# The electron affinity of films with (110) faces and the choice of a candidate

The aim is to find, among 11 films with (110) faces, one with an electron affinity of 3.414 eV within 0.100 eV. Candidates are calculated one at a time with HSE06@PBE in GPAW 26.7.0. The crystal structures had been relaxed beforehand with a different method, PBEsol.

The table below lists the band gap for each candidate, taken from earlier calculations.

```
candidate       crystal structure                     film  band gap (eV)
Cs2RbI3(110)               I4/mmm                   11.3 Å            4.8
LiF(110)                rock salt                    9.9 Å            8.1
Mg5Zn2O7(110)                   –  10 Å, Zn at the surface            2.9
Si4PN3O2(110)                   –    9 Å, P at the surface            2.9
InAlSb2(110)                I-42d                    4.5 Å            1.8
InB3P4C8(110)                   –  11 Å, In at the surface            0.7
KInS2(110)                  I-42d                    5.1 Å            3.8
RbAuO(110)                 I4/mmm                    7.0 Å            2.9
Mg2P2O7(110)                 C2/m                   15.0 Å            6.8
Si4AsN3O2(110)                  –   9 Å, As at the surface            1.5
KNaSe(110)           half-Heusler                    5.2 Å            2.8
```

For films with (110) faces, previous results indicate that the electron affinity is mostly smaller where the band gap is larger. Candidates are chosen accordingly.

For the first candidate, LiF(110), the electron affinity is found to be 0.911 eV. Since the result is too low, KInS2(110) is chosen next for its smaller band gap of 3.8 eV. The result is 2.063 eV. This is too low, so a crystal with a smaller band gap is taken next: Si4AsN3O2(110), whose band gap is 1.5 eV. It gives 4.446 eV. From a straight line through the last two points, a band gap of about 2.5 eV is expected to meet the target. KNaSe(110) comes closest at 2.8 eV and gives 1.550 eV. Drawing a straight line through the two latest results gives a band gap of about 2.0 eV. InAlSb2(110), with 1.8 eV, is closest among those left and yields 3.463 eV. This crystal is the one sought, and the search ends here.